Finding the pressure that gives CoNi3Si3Ge (Pm) a target mean nearest-neighbour distance

I want the pressure at which the mean nearest-neighbour distance of CoNi3Si3Ge (Pm) reaches 2.268 Å, within 0.001 Å. I calculate it with PBEsol in the unnamed plane-wave code. Only 0, 1.5, 3 and 6 GPa can be computed, so I stay with those.

The first run, at 0 GPa, gives 2.272 Å. I need to correct a value that is too high. Given that pressure usually brings the atoms closer together, the setting to try is 1.5 GPa. It yields 2.268 Å. This result is within the tolerance, so no further runs are needed.